# Which of the crystals of two elements has the wanted minimum direct gap

We seek, among 10 crystals of two elements, a crystal with a minimum direct gap of 2.169 eV. A deviation of 0.200 eV is accepted. Each candidate is calculated separately with r2SCAN+D3(BJ)-ATM, using the unnamed code.

We already know the mean atomic mass of all candidates. It is listed below.

| candidate | mean atomic mass (u) |
|---|---|
| InAs (wurtzite) | 94.87 |
| BN (wurtzite) | 12.41 |
| MgTe (wurtzite) | 75.95 |
| GaSe (P6_3/mmc) | 74.35 |
| NaH (rock salt) | 12.00 |
| SnSe2 (CdI2 type) | 92.22 |
| NaI (rock salt) | 74.95 |
| C5Cl4 (P2_1/c) | 22.43 |
| AlCl3 (C2/m) | 33.33 |
| Sn2O3 (C2/m) | 57.08 |

Among crystals of two elements, a higher mean atomic mass mostly goes with a smaller minimum direct gap. We use this to guide the search. The starting candidate is NaH. The value obtained is 5.330 eV. The value is too high. A higher mean atomic mass is called for, so Sn2O3 comes next (57.08 u). The result is 2.265 eV. With this result the target is met. The search ends here.